The question is which of 11 gold-doped crystals that contain tellurium has a change in volume per atom of -0.951 %, within 0.080 %. We calculate the change in volume per atom for one candidate at a time, with PBEsol in the unnamed plane-wave code. For each candidate, the distance to the site's neighbours is known from previous calculations, as listed here.

| candidate | crystal structure | defect | mean distance to neighbours (Å) |
|---|---|---|---|
| ZnCu2GeTe4 | I-4 | Au-doped, cell of 40 atoms | 2.6660 |
| ZnCu2SiTe4 | I-42m | Au-doped, cell of 32 atoms | 2.6857 |
| Ge2Sn4Te3Se3 | Pm | Au-doped, cell of 24 atoms | 2.9313 |
| CdCuAgSiTe4 | I-4 | Au-doped, cell of 40 atoms | 2.7195 |
| HgZnTe2 | R3m | Au-doped, cell of 28 atoms | 2.7053 |
| PbTe | rock salt | Au-doped, cell of 32 atoms | 3.0110 |
| MgZn2Hg2Te5 | I-4m2 | Au-doped, cell of 50 atoms | 2.7080 |
| MgZn6Te2Se5 | R3m | Au-doped, cell of 42 atoms | 2.6536 |
| Cd3Hg3Te4Se2 | Cm | Au-doped, cell of 24 atoms | 2.6819 |
| Ag2SiTe3 | Cmc2_1 | Au-doped, cell of 36 atoms | 2.7122 |
| ZnTe | wurtzite | Au-doped, cell of 36 atoms | 2.6817 |

To guide the choice, we rely on a trend seen in earlier results for gold-doped crystals that contain tellurium: where the distance to the site's neighbours is larger, the change in volume per atom is mostly smaller.

1. The first calculation, for Au-doped Ge2Sn4Te3Se3, gives -1.776 %.
2. Too low. The next candidate should have a smaller distance to the site's neighbours, so we take Au-doped CdCuAgSiTe4, whose distance to the site's neighbours is 2.7195 Å. Result: -0.935 %.

That meets the target of -0.951 %, so the search stops with this crystal.